The aim is to find the pressure at which the c-axis phonon-limited electron mobility at 300 K of NaInSe2 (R-3m) reaches 77.3 cm²/(V s), within 1.0 cm²/(V s). Calculations with PBEsol in Quantum ESPRESSO 7.5 are used to answer this. The mobility also draws on other calculations: HSE06 bands from VASP, and GGA electron–phonon couplings from Quantum ESPRESSO. At settings other than 0, 1, 2 and 4 GPa, no runs could be done.

The search begins at 0 GPa, and the result there is 62.3 cm²/(V s).

With the first run at the limit of the range and its value too low, only the settings on the far side were left to try. 2 GPa came next and gave 77.3 cm²/(V s).

This meets the target within the tolerance, which ended the search.